**Tuning the electron affinity of CaF2 (fluorite) through the thickness of a film with (311) faces**

At which thickness of a film with (311) faces does the electron affinity of CaF2 (fluorite) reach 2.375 eV, within 0.020 eV? We answer this with calculations using vdW-DF3-opt2 in Quantum ESPRESSO. The crystal structures were relaxed beforehand with HSE06. Only a fixed set of settings is available. These are 6.5, 11.4, 16.3 and 21.2 Å.

The first run is at 11.4 Å. It gives 2.043 eV.

Too low so far. A single run cannot show the direction. We therefore try 16.3 Å, which gives 2.020 eV.

The direction was wrong. We switch to the other side with 6.5 Å. This gives 2.380 eV.

This result matches 2.375 eV within the tolerance. So the search is complete.